The question for Al2Ga2InAs5 (Cm) is at which biaxial strain in the (001) plane its density reaches 4.616 g/cm³, within 0.010 g/cm³. We are answering it with PBE calculations in VASP. Runs are only possible at -2, -1, 0, +1 and +2 %.

The first run, at +1 %, gives 4.531 g/cm³. So far the result is too low. Since stretching a crystal usually lowers its density, we moved to -1 % next, and that gave 4.646 g/cm³.

Between -1 % and +1 % the value crosses the target, so 0 % was next. It gives 4.588 g/cm³. Settings -1 % and 0 % are neighbours, and the target of 4.616 g/cm³ lies between their results, but neither result is within the tolerance. The closest is 0 %, with 4.588 g/cm³. A straight line between the two results reaches 4.616 g/cm³ at about -0.5 %.